## Which biaxial strain in the (001) plane gives KNiF3 (cubic perovskite) the volume per atom we want

Using SevenNet-l3i5 in SevenNet 0.13.0, we look for the biaxial strain in the (001) plane at which KNiF3 (cubic perovskite) reaches a volume per atom of 13.41 Å³, allowing 0.02 Å³ either way. The available settings are -0.75, 0, +0.75 and +1.5 %, and no others can be run.

Starting at 0 %, we get 13.53 Å³.
Given that stretching a crystal usually gives it more volume, and with the last value too high, the search moves on to -0.75 %. That run gives 13.40 Å³.
With that, the result is inside the tolerance and no further runs are needed.
If we interpolate between the runs, the value would be exactly 13.41 Å³ at about -0.692 %.